Selecting from crystals that contain germanium by band gap

This search identifies, among 9 crystals that contain germanium, a crystal whose band gap equals 0.94 eV within 0.20 eV, calculating one candidate at a time (G0W0@PBE, VASP). Geometries come from an earlier relaxation with PBEsol.

For guidance, the mean atomic mass of each candidate is listed:

<table>
<tr><th>candidate</th><th>structure</th><th>mean atomic mass (u)</th></tr>
<tr><td>Si3GeO8</td><td>Immm</td><td>23.7</td></tr>
<tr><td>ZrHfTiGeO8</td><td>Pm</td><td>43.2</td></tr>
<tr><td>K2GeF6</td><td>P-3m1</td><td>29.4</td></tr>
<tr><td>TiGeO4</td><td>I-4m2</td><td>30.7</td></tr>
<tr><td>HfSiGeSnO8</td><td>I-4</td><td>43.8</td></tr>
<tr><td>MgZnGeSnO6</td><td>R3</td><td>37.7</td></tr>
<tr><td>GeC3O8</td><td>C2</td><td>19.7</td></tr>
<tr><td>Ti4Ni4Si3Ge</td><td>P-43m</td><td>48.6</td></tr>
<tr><td>Si9Ge</td><td>I-4</td><td>32.5</td></tr>
</table>

Earlier results for crystals that contain germanium show that a higher mean atomic mass mostly goes with a smaller band gap, which guides the choice. We start with TiGeO4, whose band gap comes out as 4.32 eV. Since the value lies above the target, we turn to HfSiGeSnO8, whose mean atomic mass is higher at 43.8 u. It gives 4.49 eV. The step to HfSiGeSnO8 went the wrong way, showing that the mean atomic mass is not all that counts. We continue. To lower the result, the next candidate has a higher mean atomic mass: Ti4Ni4Si3Ge at 48.6 u, yielding 1.06 eV. This crystal fulfils the requirement, and the search is complete after three runs.